### Adjusting the biaxial strain in the (010) plane to reach a target density in Mg3Cd4HgSe8 (Pm)

Our goal is a density of 5.36 g/cm³ for Mg3Cd4HgSe8 (Pm), within 0.01 g/cm³, and the setting we can change is the biaxial strain in the (010) plane. We find it by running LDA calculations in GPAW. It helps to know from the start that runs are possible only at -2, -1, 0, +1 and +2 % and at no setting in between.

To start, we run the calculation at -2 %. It gives 5.40 g/cm³.

At this point the result is too high. Here a basic fact helps us: stretching a crystal usually lowers its density. Following it, we choose 0 % for the next run and obtain 5.31 g/cm³.

The last two runs define a straight line, and that line reaches the target near -1.1 %. The closest setting on offer is -1 %. It gives 5.36 g/cm³.

This is close enough to the target of 5.36 g/cm³, so the search ends after three runs.